The question was which of 14 films that contain copper has an electron affinity of 4.06 eV, within 0.09 eV. I calculated the electron affinity one candidate at a time with PBE in Quantum ESPRESSO.

Here is the band gap for each candidate, taken from earlier calculations:

| candidate | crystal structure | film | band gap (eV) |
|---|---|---|---|
| AlInCu2O4(010) | C2/m | 7.7 Å | 0.3 |
| GaCuSeS(010) | Cc | 7.8 Å | 1.1 |
| CuBiSCl2(100) | Cmcm | 4.0 Å | 1.6 |
| GaCuS2(110) | I-42d | 5.7 Å | 1.0 |
| GaCuSe2(110) | I-42d | 4.0 Å | 1.8 |
| CuScO2(11-20) | P6_3/mmc | 8.1 Å | 2.2 |
| CuAuI2(11-20) | P3m1 | 8.9 Å | 1.9 |
| InCuSeS(010) | Cc | 12.1 Å | 0.5 |
| Cu2HgI4(101) | I-42m | 16.7 Å | 0.8 |
| InCu3O2(100) | P2 | 4.6 Å | 0.9 |
| InCuTe2(11-20) | P3m1 | 6.6 Å | 0.5 |
| RbCuTe(100) | P4/nmm | 7.1 Å | 0.9 |
| AlInCu2Se4(11-20) | P-3m1 | 7.9 Å | 1.6 |
| ScCuS2(11-20) | P3m1 | 9.4 Å | 1.1 |

The guide here was a trend from earlier results for films that contain copper, in which a larger band gap mostly comes with a smaller electron affinity. The first candidate was AlInCu2O4(010), and its electron affinity came out as 4.37 eV. With the result too high, InCuSeS(010) came next because of its larger band gap (0.5 eV). It gave 4.54 eV. The result for InCuSeS(010) moved away from the target, against the rule of thumb, so the band gap is clearly not all that counts. To bring the value down, I chose Cu2HgI4(101), with a larger band gap of 0.8 eV, and it gave 4.47 eV. Since the result was too high, I moved to a crystal with a larger band gap, GaCuSeS(010) (1.1 eV), and got 4.08 eV. Since this is within the tolerance, this crystal is the answer, found after four runs.